On the biaxial strain in the (001) plane required for a given density in Zn2SeS (P-4m2)

The question addressed here is what biaxial strain in the (001) plane gives Zn2SeS (P-4m2) a density of 5.07 g/cm³, allowing a deviation of 0.01 g/cm³. It is answered by calculations with LDA in VASP 6.6.1. The available settings are limited to -3, -2, -1 and 0 %.

The value obtained at 0 %, the starting point, is 4.99 g/cm³. The result up to this point is too low. Given that stretching a crystal usually lowers its density, the setting −1 % is taken next, and it gives 5.03 g/cm³.

According to a straight line through the last two values, the target should be met at roughly −2.0 %. The run at −2 %, the nearest setting available, gives 5.07 g/cm³. This result is close enough to the target, within the stated tolerance, and the search ends at this point.